The task is to find the biaxial strain in the (100) plane at which the mean nearest-neighbour distance of Ti7NiSi8 (Cm) reaches 2.4376 Å, to within 0.0010 Å. Calculations with MACE-MPA-0 in MACE 0.3.16 are used to answer it. For this study, calculations are possible at -0.8, 0, +0.8 and +1.6 % and at no other setting.

The initial run was made at 0 % and gave 2.4338 Å. The result stands too low, and stretching a crystal usually moves its atoms apart. On that basis +0.8 % is chosen next and gives 2.4410 Å. The bracketing settings 0 % and +0.8 % are neighbours, and neither brings the result within tolerance of the target, which is 2.4376 Å. Of the two, +0.8 % is closer, at 2.4410 Å. A linear fit between them meets the target at approximately +0.42 %.